At which thickness of a film with (11-20) faces the band gap of BN (wurtzite) reaches 3.93 eV, within 0.01 eV, is determined below by a series of PBE calculations in CP2K 2026.2. The available runs are restricted to the settings 5.1, 7.7, 10.2 and 12.8 Å.

The first run, at 12.8 Å, gives 4.07 eV. Because the initial run was made at the extreme setting and its value was too high, the search could continue in one direction only. At 10.2 Å the value is 4.04 eV. Since the last step did not go far enough, the setting is advanced to 5.1 Å, which yields 3.93 eV. This meets the target within the tolerance, and the search is concluded.

The runs described above are listed below in the order in which they were performed.

```
thickness (Å)  band gap (eV)
12.8                    4.07
10.2                    4.04
5.1                     3.93
```